Sought: the biaxial strain in the (001) plane that gives SiGe2Sn3N8 (Pm) a volume per atom of 14.331 Å³ ± 0.030 Å³. Method: PBEsol. Program: VASP 6.6.1. Calculations are available only at -2, -1, 0, +1 and +2 %.

Starting at 0 %, the value obtained is 14.062 Å³. It is known that stretching a crystal usually gives it more volume. As the value so far is too low, the search continued with +1 %. The result was 14.198 Å³.

A straight line through the last two results puts the target near +2.0 %. At +2 %, the nearest setting available, the value is 14.335 Å³. This satisfies the tolerance for the target value 14.331 Å³, and the search ends after three runs.

Below, each run described above appears in the order it was made.

| strain (%) | volume per atom (Å³) |
|---|---|
| 0 | 14.062 |
| 1 | 14.198 |
| 2 | 14.335 |